Among tin vacancies: finding a crystal with a given defect formation energy

Among 12 tin vacancies, we looked for one with a defect formation energy of 3.54 eV, within 0.30 eV. The defect formation energy was calculated with SevenNet-l3i5 in SevenNet 0.13.0, candidate by candidate. Each candidate had an outward shift of the neighbours from previous calculations. These values are listed below.

| candidate | crystal structure | defect | mean outward shift of neighbours (Å) |
|---|---|---|---|
| Si2Ge3Sn | P3m1 | Sn vacancy (site 1 of 2), cell of 35 atoms | −0.482 |
| SiGe3Sn2N8 | Pm | Sn vacancy (site 2 of 2), cell of 27 atoms | −0.034 |
| Si4Ge3Sn4C5 | Pm | Sn vacancy (site 1 of 4), cell of 31 atoms | 0.221 |
| Ni3Sn | P6_3/mmc | Sn vacancy, cell of 23 atoms | −0.071 |
| ZnCdSn2O6 | R3 | Sn vacancy (site 2 of 2), cell of 39 atoms | 0.299 |
| CdPt2Sn | P-6m2 | Sn vacancy, cell of 31 atoms | 0.107 |
| Cu2AuSn | Amm2 | Sn vacancy (site 2 of 2), cell of 31 atoms | −0.280 |
| Sn3Te2Se | P-3m1 | Sn vacancy (next to 6 Te), cell of 23 atoms | −0.001 |
| Si4Ge7Sn3 | I-4m2 | Sn vacancy (site 2 of 2), cell of 27 atoms | −0.423 |
| ZnSnP2 | P-4m2 | Sn vacancy, cell of 31 atoms | −0.239 |
| Sn3PbO8 | Cmmm | Sn vacancy (site 1 of 2), cell of 23 atoms | 0.068 |
| SnSe2 | – | Sn vacancy, sheet, cell of 35 atoms | 0.129 |

Earlier results for tin vacancies showed a pattern. Those with a larger outward shift of the neighbours mostly had a higher defect formation energy. This guided the choice. A first calculation on the Sn vacancy in CdPt2Sn gave a defect formation energy of 2.63 eV. This was too low. We picked the Sn vacancy in SnSe2, with a larger outward shift of the neighbours of 0.129 Å. The result was 3.83 eV. That result lay within the tolerance. This was the crystal looked for, found after two runs.